The question is at which biaxial strain in the (100) plane the strain normal to the plane of Zr2Hf3C2N3 (Cm) reaches -1.513 %, to within 0.200 %. We answer it by calculation with PBE in VASP 6.6.1. The calculations are limited to a fixed set of settings, namely -3, -1.5, +1.5 and +3 %, and no values in between are available.

The first calculation is done at -1.5 %. It gives 0.879 %. The value so far is too high. Since a crystal that is stretched in a plane usually gets thinner across it, the next setting should lie on the side this indicates, and so we take +3 %, which gives -1.555 %. That lies within the tolerance of the target, so the search ends here.